### In search of the right biaxial strain in the (0001) plane: the mean nearest-neighbour distance of Si3Ge (P3m1)

Calculations with PET-OMat-S, performed in UPET 0.3.1, are used to locate the biaxial strain in the (0001) plane at which Si3Ge (P3m1) has a mean nearest-neighbour distance of 2.407 Å, within 0.003 Å. Within this study, a crystal can be computed at -2.4, -1.2, 0, +1.2 and +2.4 % only.

Starting at 0 % gives a value of 2.385 Å. It is well established that stretching a crystal usually moves its atoms apart. As the current result was too low, the setting +2.4 % was the sensible next choice, and it returned 2.408 Å. That is close enough to the target of 2.407 Å, so the search stops after two runs. Interpolation suggests that the precise value of 2.407 Å lies at around +2.30 %.